## Search of crystals that contain strontium for a crystal of given mean nearest-neighbour distance

This brief looks among 10 crystals that contain strontium for one with a mean nearest-neighbour distance of 3.0860 Å, with a tolerance of 0.0400 Å. Runs use PET-OMAD-S in UPET, one candidate at a time.

Known values of the mean atomic mass for the candidates:

| candidate | structure | mean atomic mass (u) |
|---|---|---|
| SrZn2AsP | P4mm | 65 |
| SrMoO3 | cubic perovskite | 46 |
| Sr5As3H | P6_3/mcm | 74 |
| SrAs | P-62m | 81 |
| SrZrO3 | Cmcm | 45 |
| SrGa2Pt3 | P6/mmm | 135 |
| SrSe | rock salt | 83 |
| Ba3SrLi4P4 | C2/m | 54 |
| SrCa | P4/mmm | 64 |
| Sr2HfTiO6 | Pmm2 | 50 |

I rely on a trend from earlier results for crystals that contain strontium: those whose mean atomic mass is higher mostly have a mean nearest-neighbour distance that is larger.

First, SrMoO3: 2.1407 Å. Since the value falls short, I move to a higher mean atomic mass and choose SrAs (81 u). The result is 2.8447 Å. A straight line through the last two results puts the target at a mean atomic mass of about 93 u. Of those left, SrSe comes nearest (83 u), and it gives 3.0986 Å. This is the crystal I was looking for, so the search ends here.